At which strain along [001] under uniaxial stress does Cd2SeS (P4/mmm) attain a transverse strain of 0.5 % (tolerance 0.1 %)? This is addressed with r2SCAN+D4 calculations performed in the unnamed code. Calculations are available only at the following settings: -1.6, -0.8, +0.8 and +1.6 %.

The search starts at +1.6 %, giving -0.4 %. The current value is too low. Since a crystal that is stretched in one direction usually shrinks across it, the next run uses +0.8 % and gives -0.2 %. From a straight line through the last two runs, the target lies at about -2.00 %. The run at -1.6 %, the closest available setting, gives 0.5 %. This agrees with the target within the tolerance. The search ends after three runs.

The runs, in chronological order, are summarized in the following table.

| strain (%) | transverse strain (%) |
|---|---|
| 1.6 | -0.4 |
| 0.8 | -0.2 |
| -1.6 | 0.5 |